For Y2ZrO5 (C2/c), a minimum direct gap of 4.290 eV is wanted, within 0.005 eV. The biaxial strain in the (001) plane that gives it is found from PBE calculations in SIESTA. Runs are possible only at 0, +0.75, +1.5 and +2.25 %.

At 0 %, a first value of 4.300 eV is obtained. Too high a value was returned by the first run. That run had been made at an extreme setting. For this reason the remaining candidates all lie on one side, and +0.75 % is taken next. The result is 4.275 eV. The target of 4.290 eV is bracketed by 0 % and +0.75 %. These settings are neighbours, so nothing lies between them. Neither result is within the tolerance. 0 % gives the closest value, 4.300 eV. The estimate from a straight line between the two is about +0.30 %.